Finding the right share of In replaced by Al for a chosen band gap in GaInAs2 (P-4m2)

At which share of In replaced by Al does the band gap of GaInAs2 (P-4m2) reach 1.5 eV, give or take 0.1 eV? Calculations with r2SCAN in VASP can answer that. The structures themselves were not relaxed in these calculations. That step had been done earlier with PBEsol. The choice is limited to the settings that can actually be calculated, namely 0, 33.3, 66.7 and 100 %.

The first run, at 0 %, gives 0.3 eV. The opening run sat at one end of the range of settings, and its value was too low. With only one direction left to explore, we move to 66.7 %, which produces 1.2 eV. A linear estimate from the last two runs points to about 89 %. The nearest setting we can use is 100 %, and it gives 1.5 eV. That is close enough, and the search ends.